We want to find the thickness of a film with (111) faces at which BaCl2 (fluorite) has a band gap of 7.337 eV, give or take 0.008 eV. To get there we run PBE0@PBE calculations in GPAW. We took the structures as relaxed with PBE and did not relax them again. The list of possible settings is short: 4.3, 8.5, 12.8 and 17.1 Å. Nothing outside that list can be run.

A first run at 17.1 Å gives 7.360 eV. Starting at the edge of the available settings gave a value above what we want. Nothing lies past that edge, so the search can only continue inward, with 8.5 Å. That run gives 7.314 eV. Now the target is bracketed by 8.5 Å and 17.1 Å. The next run is at 12.8 Å, in between, and it gives 7.340 eV. This result is close enough to the target of 7.337 eV, which ends the search.